**Screening crystals of space group Imm2 by band gap**

We searched 14 crystals of space group Imm2 for one with a band gap of 0.603 eV, within 0.060 eV, computing the band gap of each candidate in turn with PBE+D3 in GPAW. We took structures that had already been relaxed with PBEsol.

The table gives the known mean atomic mass of every candidate.

```
candidate,mean atomic mass (u)
Hg5Te4S,154.54
Al2GaP3,36.10
Al2Ga3Sb5,87.19
Al5As4P,46.56
Cd5Te4S,110.45
Al3AsP2,36.30
Ga3AsP2,57.67
AlGa2P3,43.23
Al5Sb4P,65.29
In3AsP2,80.22
AlGa3InAs5,72.56
Al2InP3,43.62
Cu2GeSe3,72.77
Ga3In2Sb5,104.76
```

The choice is guided by earlier results for crystals of space group Imm2, in which a higher mean atomic mass mostly came with a smaller band gap.

1. The search began with Ga3AsP2, with a result of 1.433 eV.
2. The result exceeds the target, so the next choice was Ga3In2Sb5, with its higher mean atomic mass of 104.76 u. It gives 0.000 eV.
3. A linear estimate from the last two results points to a mean atomic mass of about 84.94 u. Among those left, Al2Ga3Sb5 (87.19 u) is closest, with a result of 0.574 eV.

The result falls within the tolerance, so this is the crystal the search was looking for.